**Searching films that contain hafnium for a target electron affinity**

Which of 8 films that contain hafnium has an electron affinity of 3.88 eV, within 0.10 eV? The electron affinity is calculated with PBEsol in SIESTA 5.4.2 for one candidate at a time. Before these calculations, the structures were relaxed with PBE. Earlier calculations give the band gap of each candidate, as listed below.

```
candidate	crystal structure	film	band gap (eV)
HfSnO4(001)	P2_1/c	5.4 Å	2.233
Sr2HfSnO6(100)	I4/m	5.8 Å	2.888
SrHfO3(100)	I4/mcm	5.8 Å	3.819
ZrHfO4(010)	Pc	5.1 Å	3.300
KLaHf2O6(100)	Imm2	5.9 Å	3.596
HfSiO4(010)	Cmmm	13.1 Å	1.479
Y2HfO5(001)	Cmcm	16.3 Å	3.599
HfO2(001)	Pbca	15.3 Å	3.601
```

The choice of candidates rests on earlier results for films that contain hafnium: in these, a larger band gap usually comes with a smaller electron affinity.

1. First, SrHfO3(100) is calculated. Its electron affinity comes out as 1.21 eV.
2. The value falls short of the target, so the search moves to a smaller band gap, taking HfSnO4(001) (2.233 eV). Its result is 4.51 eV.
3. To bring the value down, a crystal with a larger band gap is needed. Sr2HfSnO6(100), with 2.888 eV, gives 2.20 eV.

After three runs, the search closes without a crystal of the required kind. The rule applied throughout, together with the values obtained, points to a band gap between 2.233 eV and 2.888 eV, yet no remaining candidate lies in that range. Of the computed crystals, HfSnO4(001) comes nearest, with 4.51 eV.